At which strain along [111] under uniaxial stress does the transverse strain of FeSi (P2_13) reach 0.53 %, within 0.05 %? Calculations with SevenNet-0 in SevenNet answer this. Runs are possible only at -1.6, -0.8, +0.8 and +1.6 %.

Run 1 at −0.8 %: 0.27 %.

The value is too low, and a crystal that is stretched in one direction usually shrinks across it. The next setting is therefore −1.6 %, with a result of 0.55 %. That is close enough to 0.53 %, and no further runs are made.